At what strain along [0001] under uniaxial stress does the bulk modulus of AlBAsN (R3m) come to 163.81 GPa, within 0.90 GPa? Calculations with PBEsol in Quantum ESPRESSO provide the answer. Only a fixed set of settings could be run, namely -3, -2, -1 and 0 %.

I began at −1 %, which gave 157.33 GPa. Too low a value and no indication of direction led to a second run, at 0 %, which yielded 152.51 GPa. A straight line through the last two runs reaches the target at about −2.3 %. The nearest available setting is −2 %, and it gave 161.97 GPa. That step moved toward the target without reaching it. The next run, further on at −3 %, gave 166.35 GPa. This search found no suitable setting. For the neighbouring settings −3 % and −2 %, the results lie on either side of 163.81 GPa, each outside the tolerance. I take −2 %, at 161.97 GPa, as the closest, and linear interpolation suggests about −2.4 %.